Matching a required density of states near the Fermi level within a set of crystals of space group Immm that contain nitrogen

The task is to find which of 17 crystals of space group Immm that contain nitrogen has a density of states near the Fermi level of 0.638 states/eV per atom, within 0.020 states/eV per atom. The density of states near the Fermi level is calculated with PBEsol in VASP 6.6.1, one candidate at a time. Previous calculations provide the volume per atom for all candidates. They are shown in the table that follows.

```json
[
  {"candidate": "Nb2WCN2", "volume per atom (Å³)": 10.64},
  {"candidate": "Nb3CN2", "volume per atom (Å³)": 10.69},
  {"candidate": "ZrNb2CN2", "volume per atom (Å³)": 11.29},
  {"candidate": "Zr4NbN5", "volume per atom (Å³)": 11.53},
  {"candidate": "NbV2CN2", "volume per atom (Å³)": 9.33},
  {"candidate": "ZrV4N5", "volume per atom (Å³)": 9.22},
  {"candidate": "Zr2HfNb2N5", "volume per atom (Å³)": 11.17},
  {"candidate": "HfNb2N3", "volume per atom (Å³)": 10.84},
  {"candidate": "Zr2NbCN2", "volume per atom (Å³)": 11.60},
  {"candidate": "Ti2NbCN2", "volume per atom (Å³)": 9.91},
  {"candidate": "AlW2N3", "volume per atom (Å³)": 9.43},
  {"candidate": "NbCr4N5", "volume per atom (Å³)": 8.99},
  {"candidate": "Nb3V2CN4", "volume per atom (Å³)": 9.84},
  {"candidate": "HfTi2N3", "volume per atom (Å³)": 10.07},
  {"candidate": "Nb2VN3", "volume per atom (Å³)": 9.90},
  {"candidate": "Zr3CN2", "volume per atom (Å³)": 12.13},
  {"candidate": "ScTi2N3", "volume per atom (Å³)": 9.84}
]
```

Within crystals of space group Immm that contain nitrogen, earlier results show a larger volume per atom mostly paired with a lower density of states near the Fermi level, and this is what guides the choice here. Starting with HfTi2N3, we find a density of states near the Fermi level of 0.399 states/eV per atom. The result lies below the target. We therefore turn to a crystal with a smaller volume per atom, namely NbCr4N5 (8.99 Å³), and obtain 0.683 states/eV per atom. A straight line through the last two results puts the target at a volume per atom of about 9.16 Å³. Of the remaining candidates, ZrV4N5 comes nearest, at 9.22 Å³, and it gives 0.706 states/eV per atom. With ZrV4N5 the value moved the wrong way. The volume per atom guides the search, but it does not decide everything, and we carry on. Since the value is too high, the next candidate is ScTi2N3, with a larger volume per atom of 9.84 Å³. Its result is 0.343 states/eV per atom. By a linear estimate the target should lie at a volume per atom of about 9.34 Å³. No remaining candidate is closer than NbV2CN2, at 9.33 Å³, and its result is 0.649 states/eV per atom. Its result lies within the tolerance of the target, so this is the crystal sought, found after five runs.